Task: find the number of layers at which MoSe2 (R3m) has a minimum direct gap of 1.637 eV, within 0.010 eV. The runs use LDA in CP2K 2026.2. The choice of setting is limited to 1, 2, 3 and 4 layers.

We begin at 2 layers and get 1.546 eV.

Too low, and one run gives no direction. A second run follows at 1 layer. It gives 1.632 eV. This meets the target 1.637 eV. No further runs are needed.